### Which shear strain between [001] and [110] brings the band gap of ZnTe (zinc blende) to its target value

We have been determining, by calculation with PBEsol in VASP, which shear strain between [001] and [110] gives ZnTe (zinc blende) a band gap of 1.18 eV to within 0.01 eV. Our runs are restricted to 0, +1.5, +3 and +4.5 %, which means any answer must come from among these points.

A first run at +3 % yielded 1.13 eV. Since the value was below the target and one run alone gave no indication of direction, we tried +4.5 % next and obtained 1.07 eV. Drawing a straight line through the two most recent results puts the target near +1.7 %. We therefore chose +1.5 %, which is as close as the settings allow, and found 1.18 eV. Since this is within the tolerance, the search was complete.

The runs discussed in this report are summarised below, arranged in the order in which they were performed.

```
strain (%)  band gap (eV)
3                    1.13
4.5                  1.07
1.5                  1.18
```